### The Debye temperature across crystals that contain tin: looking for a given value

This section searches 10 crystals that contain tin for one with a Debye temperature of 530.7 K. A deviation of 9.0 K is allowed. Each candidate is calculated separately with r2SCAN in GPAW. The mean atomic mass does not need to be calculated. The table lists it for every candidate.

```
candidate    structure  mean atomic mass (u)
In2CdSnAs4       I-42m                    95
Rb2SnCl6         Fm-3m                    56
CaSn3       Cu3Au type                    99
SiSn             P-6m2                    73
Si3Sn             Cmcm                    51
CdSnP2           I-42d                    73
GeSnS2          P4/mmm                    64
KSnAs           P6_3mc                    78
Si7Sn            P-43m                    39
GeSn              Pmma                    96
```

Among crystals that contain tin, a higher mean atomic mass mostly goes with a lower Debye temperature. This is known from earlier results. It helps us choose the next candidate.

For the first run, I chose Si3Sn. Its calculated Debye temperature is 440.8 K. Since the value is too low, the search moves to a lower mean atomic mass. The next candidate is Si7Sn, with 39 u. It gives 524.9 K. The result lies within the tolerance. This crystal is the answer, found after two runs.